The target is a lattice parameter a of 5.1187 Å for Sc3AlO6 (R3), within 0.0100 Å. The setting to vary is share of Sc replaced by Ga. Each run uses PBEsol in VASP. The settings at which a calculation may be performed are restricted to 0, 33.3, 66.7 and 100 %.

A first calculation at 66.7 % gives 5.0249 Å. The value is too low. With one run, the direction is open. A second run at 100 % yields 4.9480 Å. A linear estimate from the last two runs points to about 26 %. The run at 33.3 % is the nearest possible. Its value is 5.1227 Å. The target is 5.1187 Å, and this is within the tolerance. We stop here.

The table below lists every run. The runs appear in the order in which they were made.

| share replaced (%) | a (Å) |
|---|---|
| 66.7 | 5.0249 |
| 100 | 4.9480 |
| 33.3 | 5.1227 |